# Crystals of four elements: a search by transverse speed of sound

We look for a crystal with a transverse speed of sound of 2.9 km/s, allowing 0.1 km/s. There are 10 candidates, all crystals of four elements. The calculations use SevenNet-l3i5+D3(BJ) in SevenNet, one candidate at a time. The mean nearest-neighbour distance of every candidate is known from earlier calculations. Here they are.

| candidate | structure | mean nearest-neighbour distance (Å) |
|---|---|---|
| LiGaSeS | I2_12_12_1 | 2.3486 |
| Li2SbOF5 | P3_1 | 1.9346 |
| MgHgTeSe | R3m | 2.6585 |
| Ba3SrSn4O8 | P1 | 2.2323 |
| MgZnSi2O6 | Pmc2_1 | 1.8397 |
| Al2GaIn3Sb6 | Cm | 2.7016 |
| Ba2TaGaO6 | Fm-3m | 2.1842 |
| Zn2AlIn3O8 | R-3m | 2.0194 |
| MgCd2HgS4 | Cm | 2.4914 |
| ScZnTlO4 | R3m | 2.0652 |

For crystals of four elements, those with a larger mean nearest-neighbour distance mostly have a lower transverse speed of sound. This guides the choice.

1. The first candidate is LiGaSeS. Its transverse speed of sound comes out as 2.2 km/s.
2. Too low. Next is Ba3SrSn4O8, whose mean nearest-neighbour distance is smaller (2.2323 Å). The result is 1.9 km/s.
3. This is further from the target, not closer. So the mean nearest-neighbour distance is not the only factor. We go on with the search after Ba3SrSn4O8. Since the result is below the target, I chose a crystal with a smaller mean nearest-neighbour distance, namely Li2SbOF5 (1.9346 Å), which gave 2.9 km/s.

This is the crystal we were looking for.